Among 14 films with (11-20) faces, the task is to identify a crystal whose ionisation energy equals 5.6 eV within 0.1 eV. Each candidate in turn is calculated with HSE06 in VASP. All structures entering these calculations had previously been relaxed with PBEsol.

Earlier calculations provide the band gap of each candidate, and the table below summarises them.

```
candidate        crystal structure                    film  band gap (eV)
Hg2SeS(11-20)                 P3m1                   6.4 Å           2.01
Zn2TeSe(11-20)                P3m1                   4.1 Å           3.66
Al2PN(11-20)                  P3m1                   6.9 Å           2.40
KLuF4(11-20)                  R-3m                   7.8 Å           8.29
Zn2TeS(11-20)                 P3m1                   8.1 Å           2.97
Al5Sb3P2(11-20)                  –  11 Å, P at the surface           1.94
AlGaO3(11-20)                  R3c                   9.8 Å           3.94
MgZnPI(11-20)                 P3m1                   8.5 Å           2.50
CdHgS2(11-20)                 P3m1                   8.3 Å           2.33
Cd2AsCl(11-20)                P3m1                   8.9 Å           1.44
InAlN2(11-20)                    –  8 Å, In at the surface           2.14
Cd2SeS(11-20)                 P3m1                   6.3 Å           2.86
Si3Sn(11-20)                  P3m1         4.0 Å, H-capped           3.51
Ge(11-20)                 P6_3/mmc         4.0 Å, H-capped           3.49
```

Earlier results suggest a useful rule for films with (11-20) faces: where the band gap is larger, the ionisation energy is mostly higher as well. The search followed this rule in choosing candidates.

1. The first calculation is made for KLuF4(11-20) and gives 9.3 eV.
2. The value exceeds the target, and the search therefore moves to a smaller band gap. For Al2PN(11-20), with a band gap of 2.40 eV, the result is 5.8 eV.
3. A straight line through the last two results puts the target at a band gap of about 2.06 eV. Of the remaining candidates, Hg2SeS(11-20) comes nearest, with 2.01 eV, and it gives 6.2 eV.
4. For Hg2SeS(11-20), the value moved away from the target rather than towards it. The band gap therefore does not determine the outcome on its own, and the search goes on. With the result too high, Cd2AsCl(11-20) is chosen next for its smaller band gap of 1.44 eV. It gives 5.5 eV.

This crystal is therefore the one that was sought, found after four runs.